We determine the share of Br replaced by Cl at which CsPbBr3 (Pnma) has a lattice parameter c of 16.0971 Å. The tolerance is 0.0300 Å. Calculations use PBEsol as implemented in GPAW. Calculations are available only at 0, 8.3, 66.7, 91.7 and 100 %.

We start at 100 %. This gives 15.9986 Å. Starting from the end of the range gives a value that falls short of the target. All remaining settings lie on one side. The next choice is 66.7 %, giving 16.3317 Å. A straight line through the last two runs reaches the target near 90.2 %. The nearest available setting is 91.7 %. It gives 16.0805 Å. This agrees with the target within the tolerance, and the search ends.